**Reaching a wanted density in Ge2N2O (Cmc2_1) by adjusting the share of Ge replaced by Si**

We now ask at which share of Ge replaced by Si the density of Ge2N2O (Cmc2_1) reaches 2.78 g/cm³, to within 0.09 g/cm³, and we answer this with calculations using SevenNet-0+D3(BJ) in SevenNet 0.13.0. Here the choice is limited: a run can be performed at 0, 25, 50, 75 and 100 %, and at no other setting.

Our first run is made at 75 % and returns 3.30 g/cm³. The value is above the target, but from one run alone we cannot tell in which direction to go. A second run at 50 % gives 3.74 g/cm³. Since the last step took us away from the target, we try 100 %, on the opposite side, where the calculation gives 2.79 g/cm³. Since this is within the tolerance of the target, the search ends at this point.

It is helpful to see the whole sequence at once, so the table below gives each run described above in the order in which it was carried out.

| share replaced (%) | density (g/cm³) |
|---|---|
| 75 | 3.30 |
| 50 | 3.74 |
| 100 | 2.79 |